### Dependence of the lattice parameter b of BiSb3Te4Se2 (Pm) on share of Sb replaced by Sc

A search was made for the share of Sb replaced by Sc that brought the lattice parameter b of BiSb3Te4Se2 (Pm) to 4.21 Å, within 0.01 Å, using calculations with PBE in VASP 6.6.1. The calculations were restricted to 0, 33.3, 66.7 and 100 %, and no other settings were available.

Starting at 100 %, the calculation gave a value of 4.14 Å. Since the first run already lay at an end of the range and fell below the target, the remaining choices lay on a single side. The search moved to 33.3 %, where the result was 4.21 Å. This met the target of 4.21 Å within the tolerance, and no further runs were made.